The search covers 10 crystals of two elements. The goal is a minimum direct gap of 1.417 eV, within 0.050 eV. Each candidate is calculated in turn with RPBE in GPAW. The crystal structures used here were relaxed beforehand with LDA.

The mean atomic mass of each candidate is already known:

| candidate | mean atomic mass (u) |
|---|---|
| MoO3 (Pna2_1) | 35.99 |
| WO3 (P-42_1m) | 57.96 |
| K3P (P6_3/mmc) | 37.07 |
| K3Bi (P6_3/mmc) | 81.57 |
| Ta2O5 (Cmmm) | 63.13 |
| Ga2Te3 (Cc) | 104.45 |
| PbTe (rock salt) | 167.40 |
| Si11Sn (R3) | 35.64 |
| SiC (R-3m) | 20.05 |
| TiO2 (P4_2/mnm) | 26.62 |

In crystals of two elements, mean atomic mass and minimum direct gap mostly move in opposite directions, according to earlier results. So a higher mean atomic mass points to a smaller minimum direct gap. This guides the choice.

K3P goes first and gives 0.708 eV. This is below the target. A candidate with a lower mean atomic mass is needed, and SiC (20.05 u) is chosen. It gives 1.811 eV. A linear estimate from the last two results gives a mean atomic mass of about 26.13 u. The nearest remaining candidate is TiO2, with 26.62 u. Its result is 1.979 eV. TiO2 moved the result the wrong way despite its mean atomic mass. The mean atomic mass does not decide everything. The search continues. To bring the value down, the next candidate is MoO3, with a higher mean atomic mass, namely 35.99 u. Its result is 1.425 eV. This is the crystal sought. The search took four runs.